Finding the biaxial strain in the (11-20) plane at which AlInAsP (R3m) reaches a wanted volume per atom

For AlInAsP (R3m), we ask which biaxial strain in the (11-20) plane gives a volume per atom of 25.19 Å³, with a tolerance of 0.04 Å³, and answer it with PBE runs in the unnamed plane-wave code. Runs can be performed at -0.8, 0, +0.8 and +1.6 %, but not at any intermediate setting.

At +1.6 %, the first result is 25.48 Å³. So far the value is too high. We know that stretching a crystal usually gives it more volume, so the search continues with 0 % and obtains 24.91 Å³. A linear estimate from the last two results points to about +0.79 %, so we run at +0.8 % and obtain 25.19 Å³. This matches the target of 25.19 Å³ within the tolerance, so the search ends.